Using tblite 0.8.0 with GFN1-xTB, several runs were made to find the biaxial strain in the (100) plane at which Ti2CN (P4/mmm) has a density of 5.24 g/cm³, allowing a difference of 0.01 g/cm³. Calculations can only be carried out at the following settings: 0, +0.5, +1 and +1.5 %.

The first run, at 0 %, gives 5.30 g/cm³. Because stretching a crystal usually lowers its density, and the value at this point is too high, it makes sense to move to +1 %. This run gave 5.24 g/cm³. This result is close enough to the target of 5.24 g/cm³, and the search stops after two runs.